Among 9 crystals of three elements, we search for one with a Debye temperature of 271.2 K within 10.0 K, calculating each candidate separately with PET-OMat-S in UPET. Values of volume per atom from earlier calculations are collected for all candidates in the following table.

| candidate | structure | volume per atom (Å³) |
|---|---|---|
| CdPb2Cl6 | P-31m | 30.089 |
| TaNbW2 | Cmm2 | 17.128 |
| Hf3Si3N8 | P-6 | 13.670 |
| TaAl2Co | Fmmm | 14.822 |
| NiAuSn | I4/mmm | 17.858 |
| ScInN2 | P4/nmm | 12.300 |
| TaNb3P4 | C2 | 16.098 |
| Mg3SbAs | Cmme | 26.614 |
| In3Sb2P | P3m1 | 33.091 |

For crystals of three elements, earlier results show that a larger volume per atom mostly goes with a lower Debye temperature, and the choice of candidates followed this trend.

For the first candidate, Hf3Si3N8, the result is 366.5 K. Since the value is too high, the next candidate is NiAuSn, with a larger volume per atom of 17.858 Å³. Its result is 197.2 K. The last two results give a linear estimate of about 16.027 Å³ for the volume per atom. Among the candidates left, TaNb3P4 is closest with 16.098 Å³, and its result is 501.3 K. From a straight line through the last two results, the target should lie at a volume per atom of about 17.430 Å³. TaNbW2, at 17.128 Å³, is the nearest of those left and gives 277.9 K. The search stopped here, since this crystal gives the required value within the tolerance.